# Search over biaxial strain in the (001) plane for a target in-plane stress of MgCuSb (half-Heusler)

Which biaxial strain in the (001) plane gives MgCuSb (half-Heusler) an in-plane stress of 0.90 GPa within 0.20 GPa? Calculations with PBEsol in VASP answer this. Calculations are available only at -1.5, -0.75, +0.75 and +1.5 %.

At -0.75 %, the first calculation yields -0.98 GPa. Because more stretching needs more tensile stress, a value that is too low points to +1.5 % as the next setting. That run gives 1.83 GPa. By a linear estimate, the target lies at about +0.76 %. The next run uses +0.75 %, the nearest available, and gives 0.95 GPa. That matches the target of 0.90 GPa within the tolerance, and the search stops here.

The table gives every run in the order of execution.

```
strain (%)  in-plane stress (GPa)
-0.75                       -0.98
1.5                          1.83
0.75                         0.95
```